Strain along [11-20] under uniaxial stress needed for a chosen minimum direct gap in WSeS (P3m1)

This search finds the strain along [11-20] under uniaxial stress for which the minimum direct gap of WSeS (P3m1) equals 1.45 eV within 0.01 eV. Calculations: GFN1-xTB, tblite 0.8.0. We can only run the calculations at -1.5, -0.75, 0, +0.75 and +1.5 %.

A first calculation at 0 % returns 1.35 eV.

That is too low. We need a second point to see the trend and choose +1.5 %. The result is 1.26 eV.

The linear estimate is about −1.67 %. We use −1.5 %, the nearest setting, and obtain 1.45 eV.

The value is close enough. The search ends after three runs.